# A target density among crystals of three elements

Among 8 crystals of three elements, one with a density of 8.831 g/cm³, within 0.300 g/cm³, is sought. Candidates are calculated one at a time with LDA in VASP. Each candidate comes with a known mean atomic mass:

```
candidate  structure  mean atomic mass (u)
K5SCl3         P-62m                  37.1
Li2P2C        I4/mmm                  17.6
SiC2N4            Pm                  15.4
Sn2Bi2O7       Fd-3m                  69.8
TaW2Mo2       I4/mmm                 148.1
Lu2ScNb         Pmm2                 122.0
GaInBi2          R3m                 150.6
SiGeO4            Pc                  27.5
```

Earlier results for crystals of three elements show that those with a higher mean atomic mass mostly have a higher density, and this guides the choice.

The first calculation, for Li2P2C, gives 1.284 g/cm³.

That lies below the target. Choosing a higher mean atomic mass leads to Lu2ScNb, at 122.0 u, which gives 9.056 g/cm³.

It is therefore the crystal that was sought, and no further candidates need checking.